The goal is a shear modulus of 44.67 GPa, within 3.00 GPa, among 8 crystals of space group Pm that contain tin. Each candidate is calculated in turn, using PBE in VASP.

Known values of the mean nearest-neighbour distance, taken from earlier calculations, are given for all candidates in the table.

\begin{tabular}{lr}
\hline
candidate & mean nearest-neighbour distance (Å) \\
\hline
Si2Ge3SnN8 & 1.8101 \\
Si4GeSnC2 & 2.0587 \\
Si5GeSn2 & 2.4240 \\
Si3Ge2SnN8 & 1.7920 \\
Si2GeSnO8 & 1.8506 \\
Si7SnC8 & 1.9036 \\
Si5Ge2Sn & 2.4076 \\
SiGeSn2O8 & 1.9178 \\
\hline
\end{tabular}

Guiding the search is a trend seen earlier in crystals of space group Pm that contain tin, whose members with a larger mean nearest-neighbour distance mostly show a lower shear modulus.

We start with Si2GeSnO8, which gives 134.56 GPa. Too high. Moving to a larger mean nearest-neighbour distance, we try Si5GeSn2 (2.4240 Å) and get 46.26 GPa. With this result, the crystal that was looked for is found after two runs.